The question addressed is which of 11 single layers that contain oxygen has an electron affinity of 5.4 eV, within 0.2 eV. The electron affinity is calculated one candidate at a time with r2SCAN+rVV10 in VASP. The crystal structures had been relaxed with rev-vdW-DF2 before these calculations were made.

The band gap of each candidate, as known from earlier calculations, is listed in the following table.

| candidate | band gap (eV) |
|---|---|
| Tl2O | 1.26 |
| NiPtO4 | 0.73 |
| SnSO4 | 4.80 |
| GePbO2 | 2.70 |
| SnPbO2 | 2.91 |
| SnO | 3.35 |
| VClO | 0.17 |
| HfSnO3 | 3.97 |
| CrClO | 1.51 |
| NiH2O2 | 1.81 |
| MoO3 | 1.96 |

The selection is guided by a trend seen in earlier results for single layers that contain oxygen: where the band gap is larger, the electron affinity is mostly smaller. A first calculation was made for SnO, giving 2.4 eV. The value is too low. The search moves to a smaller band gap. For Tl2O, with 1.26 eV, the result is 3.8 eV. Since the result was too low, VClO was chosen next for its smaller band gap of 0.17 eV. A value of 5.4 eV was obtained. Since this crystal meets the target, it is taken as the result of the search, which required three runs.